Finding the pressure for a target lattice parameter b in Zn3HgS4 (Pm)

The workflow varies the pressure for Zn3HgS4 (Pm). It stops when the calculated lattice parameter b is within 0.005 Å of 3.821 Å. All runs use PBEsol in GPAW. Calculations are restricted to the settings 0, 1.5, 3, 4.5 and 6 GPa.

A first calculation is made at 0 GPa. It returns 3.853 Å.

The value so far is too high. Since pressure usually shortens the lattice parameters, the next setting is taken from the side this points to. That setting is 1.5 GPa. It gives 3.824 Å. This meets the tolerance. The workflow ends the search.